**SiGe (wurtzite): determination of the strain along [11-20] under uniaxial stress required for a specified mean nearest-neighbour distance**

The task is to find the strain along [11-20] under uniaxial stress at which the mean nearest-neighbour distance of SiGe (wurtzite) reaches 2.392 Å, to within 0.002 Å. Calculations with PBE in VASP are used to answer it. Runs are limited to -4.5, -3, -1.5 and 0 %, and no intermediate settings are available.

The first run, at 0 %, gives 2.418 Å. With the current result too high, the search moves to -1.5 %, because stretching a crystal usually moves its atoms apart. The new value is 2.404 Å. The last two runs, joined by a straight line, point to about -2.8 %. The run at -3 %, the nearest available, gives 2.391 Å. That lies within tolerance, and no further runs are needed.

The runs described above are listed below in the order in which they were carried out.

\begin{tabular}{lr}
\hline
strain (\%) & mean nearest-neighbour distance (Å) \\
\hline
0 & 2.418 \\
-1.5 & 2.404 \\
-3 & 2.391 \\
\hline
\end{tabular}